## Finding the biaxial strain in the (0001) plane at which HfSiC2 (R3m) reaches a chosen density

In this exercise we ask at which biaxial strain in the (0001) plane the density of HfSiC2 (R3m) reaches 7.07 g/cm³, within 0.01 g/cm³. We answer the question with PET-OMat-S calculations in UPET 0.3.1. The set of possible settings is fixed: runs can be made at 0, +0.75, +1.5 and +2.25 %, but not at any other value.

The first calculation, at 0 %, yields 7.17 g/cm³. Since the value is too high and stretching a crystal usually lowers its density, there is no need to test settings on the other side. The next run, at +1.5 %, produces 7.03 g/cm³. The linear estimate based on the last two runs is about +1.07 %. Since +0.75 % is the nearest setting we have, we run there and find 7.10 g/cm³. Although the target of 7.07 g/cm³ lies between the results for +0.75 % and +1.5 %, which are neighbours among the available settings, neither result is close enough to count. The best we can report is +0.75 %, giving 7.10 g/cm³. Interpolating linearly between the two results suggests that the target would be reached at about +1.07 %.